At which strain along [110] under uniaxial stress the transverse strain of RhSn (P2_13) comes to −0.133 %, within 0.030 %, is settled here by calculations with PET-MAD-S 1.6 in UPET 0.3.1. Only the settings -1, -0.5, +0.5 and +1 % were available for the runs.

The first run, at −0.5 %, gives 0.162 %.

It is known that a crystal that is stretched in one direction usually shrinks across it. With the present value too high, the next run therefore uses +1 %, which yields −0.311 %.

According to a linear estimate from the last two runs, the target lies near +0.44 %. The closest available setting, +0.5 %, gives −0.147 %.

With this value inside the tolerance, the search is complete after three runs.